## Finding the strain along [001] under uniaxial stress that gives Pt3Ir5WMo7 (Pm) a chosen density

This section determines the strain along [001] under uniaxial stress that brings the density of Pt3Ir5WMo7 (Pm) to 16.719 g/cm³ within 0.010 g/cm³. The calculations use r2SCAN+rVV10 in VASP. We can run the calculation only at -1, 0, +1 and +2 %.

At 0 %, the starting point, the calculation yields 16.793 g/cm³.

So far the value is too high. Given that stretching a crystal usually lowers its density, the search turns to +2 %, where the calculation yields 16.634 g/cm³.

A straight line through the two latest runs meets the target near +0.9 %. The closest setting on offer is +1 %. It returns 16.715 g/cm³.

With this value inside the tolerance, the search stops. It takes three runs in all.

The table below collects the runs just described and keeps the order in which they were carried out.

```
strain (%)  density (g/cm³)
0                    16.793
2                    16.634
1                    16.715
```